**Searching crystals that contain yttrium for a given elastic constant C13**

Take 13 crystals that contain yttrium. We're looking for an elastic constant C13 of 125.5 GPa, to within 3.0 GPa. We compute one candidate at a time, with PET-MAD-S 1.6 in UPET.

Here is what earlier calculations give for the mean nearest-neighbour distance of each candidate.

| candidate | mean nearest-neighbour distance (Å) |
|---|---|
| LuYSe2F2 (R-3m) | 2.5634 |
| YAlIn2N4 (P3m1) | 2.0674 |
| Y2ClF (R3m) | 2.5663 |
| YAlN2 (P4/mmm) | 2.2883 |
| Y2InAs3 (P-6m2) | 2.9060 |
| YAgSi (P-62m) | 2.7867 |
| YGa4N5 (R-3m) | 2.1658 |
| YGaIn2N4 (P3m1) | 2.0957 |
| RbYCdN2 (P-4m2) | 2.4888 |
| Ca2Y2P2C (P-6m2) | 2.6514 |
| YInAg2H8 (I-4) | 1.9094 |
| YVCu2Si4 (P4mm) | 2.5007 |
| Y4AlGa3N8 (P-4) | 2.0363 |

Here is a useful trend. Among crystals that contain yttrium, when the mean nearest-neighbour distance is larger, the elastic constant C13 is mostly lower. Earlier results show this. We follow it. Let's begin with LuYSe2F2. We get 31.8 GPa. The value is too low, so we move to a smaller mean nearest-neighbour distance. We take Y4AlGa3N8 (2.0363 Å) and get 127.5 GPa. That matches 125.5 GPa. This is the one. It took two runs.